Ba3HfSn2O9 (P4/mmm): solving for the biaxial strain in the (001) plane that yields a given density

At what biaxial strain in the (001) plane does Ba3HfSn2O9 (P4/mmm) reach a density of 7.411 g/cm³, to within 0.020 g/cm³? To find out, we run PET-OMat-S calculations in UPET 0.3.1 at several settings. Calculations are possible at -3, -2, -1 and 0 %, and at no other settings.

The first run, at −2 %, gives 7.504 g/cm³. The result so far is too high. Since stretching a crystal usually lowers its density, the next run moves to 0 %, which gives 7.298 g/cm³. From the last two runs, a linear estimate lands at about −1.1 %. The closest setting we have is −1 %. There the value is 7.401 g/cm³. Since the value is within the tolerance, the workflow stops at this point.